The search covers 14 films with (110) faces that contain nitrogen, with a target minimum direct gap of 3.8 eV and a tolerance of 0.1 eV. The minimum direct gap of one candidate at a time is calculated with r2SCAN in VASP. Previously calculated values of mean nearest-neighbour distance are as follows.

| candidate | crystal structure | film | mean nearest-neighbour distance (Å) |
|---|---|---|---|
| YN(110) | rock salt | 8.6 Å | 2.327 |
| SiN2(110) | Pa-3 | 7.9 Å | 1.597 |
| Mg3BN3(110) | P4/mmm | 10.9 Å | 1.744 |
| ScAlN2(110) | P4/mmm | 10.7 Å | 2.081 |
| Al2Ga3N5(110) | – | 8 Å, Al at the surface | 1.985 |
| InN(110) | zinc blende | 10.6 Å | 2.125 |
| GaN(110) | rock salt | 13.4 Å | 2.048 |
| Ca2AuN(110) | Cmcm | 3.4 Å | 2.332 |
| Al3As2N(110) | – | 12 Å, N at the surface | 2.192 |
| BN(110) | zinc blende | 7.6 Å | 1.511 |
| NbN(110) | I4_1md | 5.1 Å | 2.115 |
| YScInN3(110) | I4mm | 4.7 Å | 2.227 |
| Si2N2O(110) | Cmc2_1 | 4.7 Å | 1.627 |
| ScInN2(110) | P4/mmm | 9.1 Å | 2.232 |

The choice of candidates follows a trend seen in earlier results for films with (110) faces that contain nitrogen, where a larger mean nearest-neighbour distance mostly goes with a smaller minimum direct gap.

The first candidate is YScInN3(110), with a calculated minimum direct gap of 0.9 eV.

Too low. Moving to a smaller mean nearest-neighbour distance, the next candidate is SiN2(110) (1.597 Å), with a result of 1.0 eV.

With the result too low, the search turns to a smaller mean nearest-neighbour distance. BN(110), with 1.511 Å, gives 3.7 eV.

This matches the target within the tolerance, so this crystal is the one sought.